## Search among copper-doped crystals for a given substitution energy

Among 12 copper-doped crystals, a crystal with a substitution energy of 2.176 eV ± 0.100 eV is sought. Candidates are calculated one by one with r2SCAN in the unnamed code. Earlier calculations give the following values of the distance to the site's neighbours for the candidates.

```
candidate   crystal structure                      defect  mean distance to neighbours (Å)
TiAg                   P4/nmm  Cu-doped, cell of 32 atoms                             2.87
TiAu                   P4/nmm  Cu-doped, cell of 32 atoms                             2.95
Mg2Zn5O7                  R3m  Cu-doped, cell of 42 atoms                             1.98
GeO2                     Pbcn  Cu-doped, cell of 24 atoms                             1.93
CoNi3Si8                 Cmmm  Cu-doped, cell of 24 atoms                             2.38
MgHgS2                     Cm  Cu-doped, cell of 32 atoms                             2.31
Pt5Rh                  P4/mmm  Cu-doped, cell of 54 atoms                             2.72
TiCo2             cubic Laves  Cu-doped, cell of 24 atoms                             2.35
TaBe2             cubic Laves  Cu-doped, cell of 24 atoms                             2.71
In2CoAu2                 P3m1  Cu-doped, cell of 30 atoms                             2.81
PdSe2                    Pa-3  Cu-doped, cell of 24 atoms                             2.61
Zr2InPd2Sb              I-42d  Cu-doped, cell of 24 atoms                             2.72
```

Earlier results for copper-doped crystals show that those with a larger distance to the site's neighbours mostly have a lower substitution energy. This guides the choice of candidates.

Cu-doped TiAg is taken first. Result: 0.215 eV. This is too low, so a crystal with a smaller distance to the site's neighbours is next: Cu-doped CoNi3Si8, with a distance to the site's neighbours of 2.38 Å. It gives 2.123 eV. This is within the tolerance of the target, so this crystal is the one sought.